For SiC (wurtzite), the thickness of a hydrogen-capped film with (10-10) faces giving a minimum direct gap of 3.01 eV within 0.03 eV is located by calculations with PBE in the unnamed plane-wave code. Calculations are available only at the following settings: 5.4, 10.7, 16.1 and 21.4 Å.

The first run, at 16.1 Å, gives 2.89 eV. Too low so far. The direction cannot be inferred from a single run, so the next run is at 21.4 Å, with a result of 2.84 eV.

Since the result moved away from the target, the next setting, 10.7 Å, lies on the other side. It gives 3.01 eV. This is within the tolerance, and the search was stopped after three runs.